Sought is the pressure at which MnBi (NiAs type) has a lattice parameter c of 5.51 Å (within 0.01 Å). Calculations with PBEsol in GPAW are used for this. Runs may be carried out at 0, 1.5, 3, 4.5 and 6 GPa, and at no other settings.

A first run at 0 GPa gives 5.63 Å.

Because pressure usually shortens the lattice parameters, a value that is too high indicates on which side the next setting should lie. The setting 3 GPa was taken and yielded 5.54 Å.

The last two runs are joined by a straight line, which meets the target at about 4.0 GPa. The nearest setting, 4.5 GPa, gives 5.51 Å.

The target of 5.51 Å is reached within the tolerance. No further settings were tried.